Which biaxial strain in the (001) plane brings the volume per atom of K6ZnCdH10 (I-42m) to 17.042 Å³, within 0.050 Å³? Calculations with PBEsol, done in VASP, settle this. The available settings are -2, -1, 0, +1 and +2 %. No other setting can be run.

Run 1 is at +1 %. It gives 17.751 Å³.
Result so far: too high. From physics, stretching a crystal usually gives it more volume. The search therefore continues with 0 %, which gives 17.517 Å³.
A straight line through the last two runs reaches the target at about -2.0 %. The nearest available setting is -2 %. It gives 17.053 Å³.
The result is close enough to the target. No further run is needed.